Which pressure brings the lattice parameter a of Te (Pm-3m) to 3.08 Å? We accept results within 0.01 Å. Each run is done with Quantum ESPRESSO 7.5 at the PBEsol level. The list of possible settings is fixed: 0, 1.5, 3 and 4.5 GPa. Runs at other settings are not possible.

We start at 0 GPa. The result is 3.15 Å. The search stands at a value that is too high. It is known that pressure usually shortens the lattice parameters. Following that, the next setting is 3 GPa. It gives 3.10 Å.

A straight line through the last two points hits the target near 4.2 GPa. Running at 4.5 GPa, the closest setting, gives 3.08 Å. The result falls within the tolerance. The search is done, with three runs in total.